This search looks among 11 crystals of space group P3m1 for one with a mean nearest-neighbour distance of 2.52 Å, within 0.03 Å. Candidates are calculated one by one with TPSS in VASP. All candidates have a known mean atomic mass. The table gives these values.

| candidate | mean atomic mass (u) |
|---|---|
| SiGe3Sn2 | 80.57 |
| Mg2HgSeS2 | 65.38 |
| TiMoC | 51.94 |
| AlGa2N3 | 34.74 |
| Cs3SbAsCl9 | 65.32 |
| Al2GaAsP2 | 43.43 |
| MgZn2S3 | 41.87 |
| CaGaGeH | 45.86 |
| VWC | 82.26 |
| ZrSiC2 | 35.83 |
| Cd2SeS | 83.96 |

Earlier results for crystals of space group P3m1 show a trend. Those with a higher mean atomic mass mostly have a larger mean nearest-neighbour distance. We use this to guide the choice.

The first candidate is Al2GaAsP2. Its mean nearest-neighbour distance comes out at 2.39 Å.

This is under the target. Next is TiMoC, with a higher mean atomic mass of 51.94 u. The result is 2.12 Å.

TiMoC does not follow the rule of thumb. Its result lies further from the target, which shows that the mean atomic mass is not all that counts. The search continues. Since the value is too low, we move to a higher mean atomic mass. The candidate is SiGe3Sn2 (80.57 u), which gives 2.57 Å.

Since the value is too high, we move to a lower mean atomic mass. The candidate is Mg2HgSeS2 (65.38 u), which gives 2.52 Å.

This crystal is the one we looked for. The search ends here.